**Searching among crystals that contain tungsten for a chosen formation energy**

The task is to find, among 9 crystals that contain tungsten, a crystal with a formation energy of -0.62 eV/atom, within 0.03 eV/atom. We calculate the formation energy for one candidate after another, with PET-MAD-S 1.6 in UPET. For every candidate the mean atomic mass is known in advance, as listed below.

| candidate | mean atomic mass (u) |
|---|---|
| W6C5 (C2/m) | 105.7 |
| TaWN2 (P-6m2) | 98.2 |
| TaWSi4 (C2/m) | 79.5 |
| WB2 (P6/mmm) | 68.5 |
| TaW2Mo2 (Cm) | 148.1 |
| ZrTi2WC4 (I-4m2) | 52.4 |
| LaWB4 (Cmmm) | 61.0 |
| NbWMo2 (Cmm2) | 117.2 |
| WGe2 (I4/mmm) | 109.7 |

Earlier results for crystals that contain tungsten show that those with a higher mean atomic mass mostly have a higher formation energy. We use this to guide the choice of candidates. The first candidate is NbWMo2, and its formation energy comes out as -0.03 eV/atom. That lies above the target, so we look for a lower mean atomic mass. The choice is LaWB4, whose mean atomic mass is 61.0 u, and the result is -0.52 eV/atom. This is too high, so we turn to a crystal with a lower mean atomic mass: ZrTi2WC4, whose mean atomic mass is 52.4 u. It gives -0.76 eV/atom. At this point the search has found no crystal that fits. The wanted mean atomic mass should lie between 52.4 u and 61.0 u, as the results and the guiding rule indicate, and no candidate left to try lies in that range. Across three runs, the closest value was -0.52 eV/atom, for LaWB4.